At which share of Zr replaced by Hf does BaZrS3 (Pnma) reach a mean nearest-neighbour distance of 2.6373 Å, to within 0.0008 Å? This is settled by PET-OMAD-S calculations run in UPET 0.3.1. Runs can be done at 0, 25, 50, 75 and 100 % only.

The search starts at 75 %, which gives 2.6290 Å.

Below target so far. To find out which way to go, the next run is at 50 % and gives 2.6315 Å.

The value moved toward the target without reaching it. A run further along, at 0 %, returns 2.6441 Å.

A straight line through the last two runs reaches the target near 27 %. The nearest available setting is 25 %, which gives 2.6370 Å.

Close enough to 2.6373 Å. Done after four runs.

Every run mentioned above appears in the table below, in run order.

```json
[
  {"share replaced (%)": 75, "mean nearest-neighbour distance (Å)": 2.6290},
  {"share replaced (%)": 50, "mean nearest-neighbour distance (Å)": 2.6315},
  {"share replaced (%)": 0, "mean nearest-neighbour distance (Å)": 2.6441},
  {"share replaced (%)": 25, "mean nearest-neighbour distance (Å)": 2.6370}
]
```